Task: find which of 12 crystals with the hcp structure had a c-axis thermal expansion coefficient at 300 K of 12.0 ×10⁻⁶/K, within 1.0 ×10⁻⁶/K. The c-axis thermal expansion coefficient at 300 K was calculated with PET-OMAD-S in UPET, one candidate at a time.

Earlier calculations had given the Debye temperature for every candidate. These values are listed below.

```
candidate  elastic Debye temperature (K)
Na                                 163.3
Lu                                 175.3
Re                                 339.5
Ru                                 544.1
Be                                1369.6
Os                                 444.6
Pb                                  88.1
Ag                                 255.2
Tc                                 413.6
Sr                                 132.2
Mg                                 388.0
Ir                                 385.7
```

Guide for the choice: in earlier results for crystals with the hcp structure, those with a higher Debye temperature mostly had a smaller c-axis thermal expansion coefficient at 300 K. Run 1 was on Be. The c-axis thermal expansion coefficient at 300 K came to 10.6 ×10⁻⁶/K. Result too low. Moved to a lower Debye temperature with Ru (544.1 K): 9.4 ×10⁻⁶/K. Ru went the wrong way, against the rule of thumb. The Debye temperature evidently did not decide the result alone. Continued. Result too low. Moved to a lower Debye temperature with Os (444.6 K): 5.9 ×10⁻⁶/K. Contrary to the guide, Os gave a result further from the target, which showed that the Debye temperature was not all that counted. Search continued. To bring the value up toward the target, a lower Debye temperature was tried: Re, at 339.5 K, which gave 11.8 ×10⁻⁶/K. The value fell within the tolerance, so the search ended with this crystal.